To find the pressure at which LaYAl2O6 (P4/mmm) has a mean nearest-neighbour distance of 2.026 Å within 0.001 Å, runs at several settings are calculated with PBE in VASP. Calculations are available only at 0, 2.5, 5 and 7.5 GPa.

Starting at 2.5 GPa, the result is 2.018 Å. The value found up to this point is too low. Pressure usually brings the atoms closer together, so the search moves to 0 GPa, where the result is 2.026 Å. The result is within the tolerance, and with that the search is complete after two runs.